For ZrSi3Ge2C2 (P3m1), we look for the pressure that gives a volume per atom of 14.1 Å³ (within 0.1 Å³). Calculations with SevenNet-0 in SevenNet will tell us. We can only run the calculation at a fixed set of settings. These are 0, 5, 10 and 15 GPa.

We start at 0 GPa. The result is 15.4 Å³.

So far the value is too high. Since pressure lowers the volume per atom, the search moves to 5 GPa. That run gives 14.7 Å³.

A linear estimate gives about 9.3 GPa. We pick 10 GPa, the closest available setting. The run gives 14.1 Å³.

That meets the tolerance. No further runs are needed.